The question addressed is at which pressure the minimum direct gap of Na4Br3Cl (Pm-3m) comes to 7.06 eV, within 0.01 eV. It is answered with G0W0@PBEsol calculations in VASP. Structural relaxation had been carried out separately, with PBEsol, prior to these calculations. The available settings are limited to 0, 0.5, 1, 1.5 and 2 GPa.

At 1.5 GPa, a value of 7.12 eV is obtained in the first run. This is too high, and one run does not show which way to go, so a second run is made at 2 GPa. It gives 7.17 eV. From a straight line through the two most recent results, the target is expected near 0.90 GPa. At 1 GPa, the closest available setting, 7.06 eV is obtained. The tolerance is met, and the search is concluded after three runs.

All runs are reported below in the sequence in which they were performed.

```
pressure (GPa),minimum direct gap (eV)
1.5,7.12
2,7.17
1,7.06
```